### Screening crystals that contain bismuth by effective electron mass

Our aim is a crystal with an effective electron mass of 0.34 mₑ, within 0.01 mₑ, among 11 crystals that contain bismuth. We calculate candidates one after the other with GLLB-SC in GPAW. The crystal structures come from an earlier relaxation with r2SCAN+D3(BJ).

Earlier calculations provide the band gap of each candidate, listed below.

```
candidate  structure  band gap (eV)
Bi3SbTe5S         Cm           0.70
BiSb3Te6          Pm           0.65
Bi3SbS6           Cm           1.84
BiSbS3            Cm           1.83
Bi4S4I3Cl         Pm           3.03
BiBr3           C2/m           4.47
Bi3SbTe6          Pm           0.80
BiSbTe3         C2/m           0.59
BiSb3Se6          Cm           0.45
BiSb3S6           Cm           2.00
Bi2S3           C2/m           1.67
```

Among crystals that contain bismuth, a larger band gap mostly goes with a larger effective electron mass, according to earlier results. The search uses this to pick candidates. Our first calculation, for Bi4S4I3Cl, yields an effective electron mass of 0.46 mₑ. Too high. We therefore turn to BiSb3S6, whose band gap is smaller at 2.00 eV, and obtain 0.34 mₑ. This is the crystal in question, and the search ends after two runs.